The task is to find the biaxial strain in the (11-20) plane for which the mean nearest-neighbour distance of SiO2 (P6_222) equals 1.6151 Å, allowing 0.0005 Å. Runs are done with LDA in Quantum ESPRESSO 7.5. The available settings are 0, +1, +2 and +3 %. No runs are possible between or beyond them.

First run at 0 %: 1.6045 Å. As the value is too low and stretching a crystal usually moves its atoms apart, the search moves to +2 %. This gives 1.6114 Å. From a linear estimate the target lies at about +3.1 %. The run at +3 %, as near as is available, gives 1.6153 Å. That meets the target of 1.6151 Å within tolerance. No further runs needed.